## A crystal with a chosen mean nearest-neighbour distance among crystals of space group I4/mmm

This search covers 13 crystals of space group I4/mmm. The target mean nearest-neighbour distance is 1.845 Å, within 0.040 Å. Candidates are calculated one after the other with PBEsol in VASP 6.6.1. Known mean atomic mass of the candidates:

```
candidate  mean atomic mass (u)
GdNi2B2C                  51.38
Ru4N3                     63.76
Zn2AlCo3                  55.76
SrCaBi                   112.23
Y2SeO2                    57.76
Ba2RuO4                   62.82
La4Pt3O10                 76.52
KAg2BN2                   48.94
YCo2B2                    45.68
Ba2ZnN2                   73.61
ZnN2                      31.13
IrRe3                    187.71
Nb2W2C3                   84.22
```

For crystals of space group I4/mmm, earlier results link mean atomic mass and mean nearest-neighbour distance. A higher mean atomic mass mostly comes with a larger mean nearest-neighbour distance. The choice below follows this.

The first candidate, IrRe3, gives 2.730 Å. The last result is too high, so the search moves to a lower mean atomic mass. SrCaBi (112.23 u) gives 3.254 Å. The result of SrCaBi contradicts the rule of thumb. It lies further from the target. The mean atomic mass is not the only factor. The search goes on. Since the value exceeds the target, the next candidate should have a lower mean atomic mass. The choice falls on ZnN2 (31.13 u), which gives 1.381 Å. A straight line through the last two results puts the target at a mean atomic mass of about 51.22 u. Closest among those left is GdNi2B2C (51.38 u), which gives 1.853 Å. This crystal meets the target. The search is complete.